**Matching a target effective hole mass among crystals that contain mercury**

The aim is to find, among 13 crystals that contain mercury, one whose effective hole mass is 0.601 mₑ within 0.090 mₑ. Candidates are done one at a time, with PBE in GPAW. For each candidate, the band gap is already known from earlier calculations. The values follow.

```json
[
  {"candidate": "CdHg5S6", "structure": "C2", "band gap (eV)": 1.3},
  {"candidate": "HgSe", "structure": "P3_221", "band gap (eV)": 0.9},
  {"candidate": "ZnHgS2", "structure": "P3m1", "band gap (eV)": 0.4},
  {"candidate": "CuAgHgI4", "structure": "P222", "band gap (eV)": 0.6},
  {"candidate": "Ba3Mg2HgB3O9F3", "structure": "R3", "band gap (eV)": 2.8},
  {"candidate": "Zn2Cd3HgTe6", "structure": "P3m1", "band gap (eV)": 0.3},
  {"candidate": "AgHgAsS3", "structure": "Cc", "band gap (eV)": 1.2},
  {"candidate": "Zn2HgSe2S", "structure": "I-4m2", "band gap (eV)": 0.4},
  {"candidate": "Cu2HgSiS4", "structure": "I-4", "band gap (eV)": 0.6},
  {"candidate": "MgHgSe2", "structure": "P3m1", "band gap (eV)": 0.3},
  {"candidate": "Zn2Cd2HgSe3S2", "structure": "Cm", "band gap (eV)": 0.5},
  {"candidate": "ZnHgPbTe3", "structure": "P3m1", "band gap (eV)": 0.6},
  {"candidate": "GaHgS2Cl", "structure": "P2/m", "band gap (eV)": 0.6}
]
```

In crystals that contain mercury, band gap and effective hole mass mostly rise together, according to earlier results. So a larger band gap points to a larger effective hole mass. This guides the choice. The search starts with Zn2Cd3HgTe6. The result is 0.119 mₑ. This is below the target. A candidate with a larger band gap is needed, and CuAgHgI4 (0.6 eV) is chosen. It gives 0.584 mₑ. This is the crystal that was sought. The search ends.